I want to know at which pressure the lattice parameter c of Mg3Zn2O5 (R-3m) reaches 35.995 Å, within 0.020 Å. I answer this with rigid-ion Morse calculations in LAMMPS. The available runs cover 0, 2, 4 and 8 GPa and nothing in between.

The run at 2 GPa comes out at 36.347 Å. With the value too high, I used what is known from physics: pressure usually shortens the lattice parameters. That pointed me to 8 GPa, and the run gave 35.989 Å. That is within the tolerance, so I ended the search here after two runs. An interpolation between the runs puts exactly 35.995 Å at about 7.90 GPa.